Among 9 crystals of space group P6_3/mmc, we look for a maximum zone-centre phonon frequency without LO shift of 631 cm⁻¹, within 20 cm⁻¹. Calculations with PBE in the unnamed plane-wave code handle one candidate at a time.

Earlier calculations already give the mean nearest-neighbour distance of each candidate. The table below lists them.

| candidate | mean nearest-neighbour distance (Å) |
|---|---|
| Hf4AlN3 | 2.3389 |
| SrAuAs | 2.8685 |
| Nb2SnC | 2.4032 |
| MnAgO2 | 2.0538 |
| GaInO3 | 2.0151 |
| AgBiO2 | 2.1589 |
| Zr4AlN3 | 2.3672 |
| La2Pb | 3.3771 |
| Ti4AlN3 | 2.1855 |

For crystals of space group P6_3/mmc, the mean nearest-neighbour distance and the maximum zone-centre phonon frequency without LO shift tend to move in opposite directions. Earlier results show that a larger mean nearest-neighbour distance mostly means a lower maximum zone-centre phonon frequency without LO shift. The search follows that hint. The first candidate is Zr4AlN3. Its maximum zone-centre phonon frequency without LO shift comes out at 517 cm⁻¹. The result falls short. We turn to a crystal with a smaller mean nearest-neighbour distance: AgBiO2, at 2.1589 Å. Its result is 567 cm⁻¹. That is too low, so the next candidate should have a smaller mean nearest-neighbour distance. The choice is GaInO3, whose mean nearest-neighbour distance is 2.0151 Å. It gives 626 cm⁻¹. That result is close enough to the target of 631 cm⁻¹. The search ends with this crystal.